We seek the biaxial strain in the (0001) plane at which In2AsN (R3m) has a mean nearest-neighbour distance of 2.2779 Å, to within 0.0009 Å. The mean nearest-neighbour distance is calculated with r2SCAN using the unnamed plane-wave code. Consider only -3, -2, -1 and 0 %, since runs at any other setting are not possible here.

The first run, at 0 %, gives 2.2967 Å. With the value too high, the next setting is chosen on the side indicated by the fact that stretching a crystal usually moves its atoms apart. This is -2 %, and the result is 2.2843 Å. The line through the two most recent results meets the target at roughly -3.0 %. Rounded to an available setting, this is -3 %, giving 2.2781 Å. Since this agrees with the target 2.2779 Å within the tolerance, the search stops here.